At which share of Se replaced by Te does the mean nearest-neighbour distance of PtSeS (single layer) come to 2.4879 Å, within 0.0040 Å? This is determined here with optB88-vdW calculations carried out in CP2K. The calculations are possible at the settings 0, 25, 50, 75 and 100 % and at no others.

The initial run is made at 0 % and gives 2.4706 Å. The search began at one of the two extreme settings, and the value obtained there was too low. This leaves only the settings on a single side as options, and 25 % was run next. It gave 2.4892 Å. This result lies close enough to the target, so no further runs are needed. Between the runs, an interpolation places the exact value of 2.4879 Å at about 23.3 %.